For Zn5Hg3S8 (P3m1) we seek the biaxial strain in the (0001) plane that brings its volume per atom to 22.030 Å³, allowing a tolerance of 0.040 Å³. The calculations are run with Stillinger-Weber in LAMMPS. The calculations can be carried out only at the following settings: 0, +1, +2 and +3 %.

We begin at 0 % and obtain 21.684 Å³. Our value is too low at this stage. Since stretching a crystal usually gives it more volume, the next setting to try is +1 %, and it gives 21.899 Å³. A linear estimate from the last two runs puts the target at roughly +1.6 %. The nearest setting we can use is +2 %, and there the result is 22.113 Å³. Between +1 % and +2 % there are no further settings, and although their results straddle 22.030 Å³, neither is close enough. We report +2 % as the closest, at 22.113 Å³. Drawing a straight line between the two results, the target would be met at about +1.6 %.